Which of these 14 crystals that contain arsenic has a band gap of 1.01 eV, within 0.06 eV? We find out by running MS2 in GPAW on one candidate at a time. Before these calculations, we relax the crystal structures with a different method, PBEsol.

Here is the mean atomic mass for all the candidates, known before we begin:

| candidate | structure | mean atomic mass (u) |
|---|---|---|
| SnPbAs2 | R3m | 118.9 |
| AlBSbAs | R3m | 58.6 |
| In3SbAs2 | P3m1 | 102.7 |
| Li2AlCuAs2 | R3m | 42.4 |
| GaInSbAs | P3m1 | 95.3 |
| Al3AsP2 | I-4m2 | 36.3 |
| CaZnAsI | Pmm2 | 76.8 |
| Al3SbAs2 | P3m1 | 58.8 |
| NaAsTeSe | P3m1 | 76.1 |
| Ga3InAs4 | P-4m2 | 78.0 |
| GaAlAs2 | P3m1 | 61.6 |
| AlGa2InAs4 | Pm | 72.6 |
| Ga6Sb5As | P3m1 | 91.8 |
| Ga5As3N2 | C2 | 60.1 |

Earlier results for crystals that contain arsenic show that those with a higher mean atomic mass mostly have a smaller band gap. We use that to pick which candidate to try.

Our first calculation, for Ga5As3N2, gives a band gap of 0.45 eV.

That is too low, so we pick a crystal with a lower mean atomic mass: Al3AsP2, at 36.3 u, which gives 1.86 eV.

Fitting a straight line to the last two results, we land at a mean atomic mass of roughly 50.6 u. Among those left, AlBSbAs is closest with 58.6 u, and it gives 0.98 eV.

That matches what we want, so this crystal is our answer.